### Locating a wanted ionisation energy among films that contain gallium

We look for the crystal among 14 films that contain gallium whose ionisation energy is 5.54 eV, within 0.10 eV, and calculate the ionisation energy of one candidate at a time with revPBE in SIESTA. A prior relaxation with PBE supplies the crystal structures for these calculations.

Previous calculations fix the band gap of every candidate. The table below gathers these results.

| candidate | crystal structure | film | band gap (eV) |
|---|---|---|---|
| GaN(10-10) | wurtzite | 5.6 Å | 1.966 |
| Ga3AsP2(010) | Imm2 | 17.8 Å | 1.064 |
| Ga2SbAs(11-20) | R3m | 4.2 Å | 1.377 |
| BaCaGa4P4(11-20) | P-3m1 | 7.9 Å | 0.187 |
| Al4GaAs2P3(100) | Imm2 | 5.9 Å | 0.406 |
| Al3GaPN3(11-20) | P3m1 | 8.3 Å | 0.750 |
| Ga2O3(0001) | R-3c | 6.8 Å | 2.962 |
| Al2Ga3P5(11-20) | R3m | 5.8 Å | 0.563 |
| AlGaO3(100) | C2/m | 15.7 Å | 2.642 |
| AlGa2Sb2As(11-20) | P3m1 | 8.6 Å | 0.942 |
| AlGaIn2Sb4(11-20) | R3m | 4.6 Å | 1.276 |
| Ga3Sb2As(11-20) | P3m1 | 8.6 Å | 0.838 |
| Ga5Sb4As(100) | I-4m2 | 6.5 Å | 0.173 |
| Al2GaAs3(100) | I-4m2 | 8.1 Å | 1.201 |

The search draws on a trend among films that contain gallium: in earlier results, those with a larger band gap mostly show a higher ionisation energy.

1. A calculation for Al2Ga3P5(11-20), the first candidate, yields 5.33 eV.
2. Too low, so we pick a crystal with a larger band gap. The choice is Ga3Sb2As(11-20), at 0.838 eV, which gives 4.50 eV.
3. Contrary to the rule of thumb, Ga3Sb2As(11-20) takes the result further from the target. The band gap evidently does not decide everything, and we continue. Since the value is too low, the search moves to Ga2SbAs(11-20), whose band gap is larger at 1.377 eV. Its result is 4.83 eV.
4. From the last two results, a linear estimate places the target at a band gap of about 2.537 eV. We choose AlGaO3(100), whose band gap of 2.642 eV is nearest, and obtain 6.80 eV.
5. The linear estimate from the two latest results points to a band gap near 1.833 eV. The closest remaining candidate is GaN(10-10), at 1.966 eV, which yields 5.48 eV.

This meets the target of 5.54 eV, so this crystal is the one sought.